### Finding a target transverse speed of sound among crystals of space group C2/c that contain oxygen

Which of 10 crystals of space group C2/c that contain oxygen has a transverse speed of sound of 2.27 km/s, within 0.08 km/s? This is answered by calculating the transverse speed of sound of one candidate at a time, with PBEsol in VASP 6.6.1.

For each candidate, the mean nearest-neighbour distance is already known from previous calculations. These values are listed below.

| candidate | mean nearest-neighbour distance (Å) |
|---|---|
| CsLuC2O6 | 1.547 |
| NaLiNb2O6 | 1.958 |
| LaNbO4 | 1.974 |
| NaSbO2 | 2.072 |
| YNbO4 | 1.952 |
| MgSe2O5 | 1.757 |
| CaSi2O5 | 1.737 |
| BiO2 | 2.118 |
| NbAlO4 | 1.854 |
| MgZnSi2O6 | 1.690 |

Within crystals of space group C2/c that contain oxygen, previous results show an opposite trend between the two properties: as the mean nearest-neighbour distance increases, the transverse speed of sound mostly decreases. The next candidate is chosen with this in mind. The search begins with YNbO4, which gives 3.49 km/s. The last result is too high, so a crystal with a larger mean nearest-neighbour distance is next: BiO2, whose mean nearest-neighbour distance is 2.118 Å. It gives 2.17 km/s. Drawing a straight line through the last two points gives a mean nearest-neighbour distance of roughly 2.105 Å for the target, and the nearest remaining candidate, NaSbO2 (2.072 Å), yields 2.19 km/s. It matches the target of 2.27 km/s, so the search ends here.